Among 11 crystals of the NiAs type, we looked for one with a volume per atom of 23.577 Å³, within 0.400 Å³. The volume per atom was calculated with SevenNet-0 in SevenNet, candidate by candidate. We already had the mean atomic mass of all candidates. Here it is.

| candidate | mean atomic mass (u) |
|---|---|
| CuSn | 91.13 |
| PtBi | 202.03 |
| FeSb | 88.80 |
| MoN | 54.98 |
| HfS | 105.28 |
| CoCu | 61.24 |
| NiAs | 66.81 |
| NiSe | 68.83 |
| VP | 40.96 |
| CdS | 72.23 |
| VAs | 62.93 |

Among crystals of the NiAs type, a higher mean atomic mass had mostly gone with a larger volume per atom in earlier results. We used this to choose. The first candidate was FeSb. Its volume per atom came out as 17.472 Å³. That was too low. So a crystal with a higher mean atomic mass came next: PtBi, with 202.03 u. It gave 23.675 Å³. That result lay within the tolerance. This was the crystal looked for, found after two runs.